**Choosing the share of In replaced by Ga that gives AlIn3O6 (R3) a wanted mean nearest-neighbour distance**

We look for the share of In replaced by Ga at which AlIn3O6 (R3) has a mean nearest-neighbour distance of 1.93 Å. A deviation of up to 0.01 Å is accepted. The calculations use PBE in VASP 6.6.1. The available settings are limited to 0, 33.3, 66.7 and 100 %.

We begin with a run at 0 %. This gives 2.02 Å. With the starting setting at the edge of what is available and its result above the target, the search can only proceed in one direction. It moves to 33.3 %, where the calculation returns 1.98 Å. A straight line through the last two runs reaches the target at about 75 %. The nearest available setting is 66.7 %. It gives 1.96 Å. The last step moved toward the target but fell short. So the next setting is 100 %, further along. The result is 1.93 Å. This is within the tolerance of the target. The search stops here.

The following table collects every run described so far. The rows follow the order of the calculations.

| share replaced (%) | mean nearest-neighbour distance (Å) |
|---|---|
| 0 | 2.02 |
| 33.3 | 1.98 |
| 66.7 | 1.96 |
| 100 | 1.93 |